The task is to determine the pressure that brings the change in volume per atom of In3BP4 (P-43m) to -0.68 % within 0.09 %. All runs use GFN1-xTB in tblite. Only the settings 0.5, 1, 1.5 and 2 GPa can be run.

Run 1 at 1.5 GPa: -1.79 %.

With the value too low and no direction yet known, the next setting is 1 GPa. Result: -1.21 %.

The last two runs, joined by a straight line, give an estimate of about 0.54 GPa. The next run is at 0.5 GPa, the nearest setting available, and gives -0.62 %.

The result meets the target of -0.68 % within tolerance. The search ends after three runs.

For reference, the runs described above are tabulated here in chronological order.

```
pressure (GPa),change in volume (%)
1.5,-1.79
1,-1.21
0.5,-0.62
```